Searching crystals of two elements for a wanted effective electron mass

There are 8 crystals of two elements to choose from. We look for one with an effective electron mass of 0.15 mₑ, within 0.01 mₑ. The effective electron mass is calculated with PBE in GPAW, one candidate at a time.

The band gap of each candidate was calculated earlier. The next table gives these values.

```
candidate           band gap (eV)
Li3P (P6/mmm)                1.01
Si3As4 (P-43m)               0.41
Zn3P2 (P4_2/nmc)             0.30
CaS (rock salt)              2.41
TeSe5 (C2)                   0.68
KCl (rock salt)              5.10
ZnSe (zinc blende)           1.16
Ga6Se7 (P2_1/m)              0.66
```

Among crystals of two elements, a larger band gap mostly goes with a larger effective electron mass. This is known from earlier results. It guides the choice of candidates.

Ga6Se7 is calculated first. Its effective electron mass is 0.40 mₑ.

Too high. We move to a smaller band gap and choose Zn3P2 (0.30 eV). The result is 0.14 mₑ.

The tolerance is met. We have found the crystal we were looking for.